Which of 13 crystals of space group I-42m has a mean nearest-neighbour distance of 2.3538 Å, within 0.0300 Å? Candidates are calculated one at a time with PBEsol using VASP.

Below is the mean atomic mass of each candidate, known before the search.

| candidate | mean atomic mass (u) |
|---|---|
| CdAg2SiTe4 | 108.33 |
| MgAg2SiTe4 | 97.32 |
| Mg2GaAgTe4 | 92.08 |
| BaNa2SiTe4 | 90.22 |
| GaIn3Se4 | 91.26 |
| CsLuSn2O6 | 64.13 |
| ZrHf2GeO8 | 54.07 |
| CoCu2GeTe4 | 96.13 |
| In4GeBi2Te | 134.68 |
| ZrTi2PbO6 | 49.02 |
| In4SbAsP2 | 89.74 |
| Rb3VO8 | 36.28 |
| CaAg2SiO4 | 43.49 |

For crystals of space group I-42m, earlier data link mean atomic mass and mean nearest-neighbour distance. A higher mean atomic mass mostly comes with a larger mean nearest-neighbour distance. The search follows this link.

Candidate one is CsLuSn2O6. Its calculated mean nearest-neighbour distance is 2.1847 Å.

The value is too low. The next crystal, BaNa2SiTe4, has a higher mean atomic mass of 90.22 u. The result is 2.7708 Å.

The value exceeds the target. The search moves to a lower mean atomic mass. In4SbAsP2 has 89.74 u and gives 2.6108 Å.

The search ends here without a match. Based on the results so far and the rule that guided the search, the wanted crystal should have a mean atomic mass between 64.13 u and 89.74 u. None of the untried candidates falls in that range. The closest result was that of CsLuSn2O6, at 2.1847 Å.